From a pool of 10 crystals that contain barium, one candidate at a time is calculated with PBE in VASP, with the goal of finding a volume per atom of 48.56 Å³ to within 1.00 Å³. The mean atomic mass, already known for every candidate, is listed below.

| candidate | structure | mean atomic mass (u) |
|---|---|---|
| Ba3Ge | Cu3Au type | 121.16 |
| BaAgF3 | P4/mmm | 60.44 |
| BaZn | I4/mmm | 101.36 |
| BaAl3 | Cu3Au type | 54.57 |
| RbBaSi2 | P6/mmm | 69.74 |
| BaSc2C2 | P4/mmm | 50.25 |
| BaIr2 | P6/mmm | 173.92 |
| Ba4Er | P31m | 143.32 |
| BaHgI4 | P4mm | 140.92 |
| BaZrO2 | R-3m | 65.14 |

Earlier results for crystals that contain barium indicate that those with a higher mean atomic mass mostly also have a larger volume per atom, and this trend guides the choice of candidates.

The initial calculation, for BaZrO2, returns a volume per atom of 22.91 Å³.

As this falls short of the target, a crystal with a higher mean atomic mass is chosen next: Ba3Ge, with 121.16 u, which gives 40.90 Å³.

A linear estimate from the last two results suggests that the target corresponds to a mean atomic mass near 145.01 u. The nearest remaining candidate is Ba4Er, with 143.32 u, which yields 76.71 Å³.

Since the result lies above the target, the next candidate should have a lower mean atomic mass. The choice is BaHgI4 (140.92 u), giving 49.39 Å³.

Agreement with 48.56 Å³ is achieved within the tolerance, identifying this crystal as the one sought.